**A search among crystals of space group P-3m1 that contain hydrogen for a chosen effective electron mass**

Among 8 crystals of space group P-3m1 that contain hydrogen, one was sought whose effective electron mass came to 0.439 mₑ, to within 0.030 mₑ. The candidates were calculated one by one with PBE, using VASP.

Previous calculations supplied the band gap of all candidates, which are set out in the following table.

```
candidate     band gap (eV)
Ba2NaLiPd2H6           1.28
Sr2H3I                 2.07
BaCaRe2H18             3.56
Sc2GaH9                1.95
SrCaMg2H8              2.50
Y2GaH9                 2.09
SrMg2CdH8              1.79
SrMg2SnH8              1.16
```

The selection was guided by earlier results for crystals of space group P-3m1 that contain hydrogen, in which the effective electron mass was mostly larger where the band gap was larger. A first calculation, for SrMg2SnH8, gave an effective electron mass of 0.377 mₑ. As the value was below the target, Ba2NaLiPd2H6 was calculated next, having a larger band gap, 1.28 eV. It gave 0.456 mₑ. This crystal matched the target, and the search was complete after two runs.